I looked among 10 crystals that contain titanium for a maximum atomic spin moment of 2.014 μB, within 0.080 μB. The maximum atomic spin moment was calculated for one candidate after another, with PBEsol in FLEUR MaX-R8.1. The following table shows, for every candidate, the density of states near the Fermi level known from earlier calculations.

| candidate | structure | DOS within 0.2 eV of the Fermi level (states/eV per atom) |
|---|---|---|
| Ti2TaW | F-43m | 1.763 |
| ScTiCu2 | Pmm2 | 0.862 |
| Ti3Sn | Fm-3m | 1.022 |
| TiCo | P4/nmm | 1.163 |
| Sr2TiMnTe6 | P-3m1 | 0.583 |
| Ti4CrN5 | Immm | 0.418 |
| TiAl5AgMo | P4/mmm | 0.535 |
| TiCrN2 | P4/mmm | 0.398 |
| TiSi2 | fluorite | 1.079 |
| TiFe3 | Cu3Au type | 1.353 |

I relied on a trend seen in earlier results for crystals that contain titanium: where the density of states near the Fermi level is higher, the maximum atomic spin moment mostly falls. The first candidate is Ti2TaW, and its maximum atomic spin moment comes out as 0.106 μB. Since the result is too low, the next candidate has a lower density of states near the Fermi level. I chose ScTiCu2 (0.862 states/eV per atom), which gives 0.252 μB. The result lies below the target, so the next candidate was TiCrN2, with a lower density of states near the Fermi level of 0.398 states/eV per atom. Its result is 2.170 μB. A straight line through the last two results puts the target at a density of states near the Fermi level of about 0.436 states/eV per atom. Of the remaining candidates, Ti4CrN5 comes closest (0.418 states/eV per atom), and it gives 1.969 μB. So this is the crystal that the search was meant to find, reached after four runs.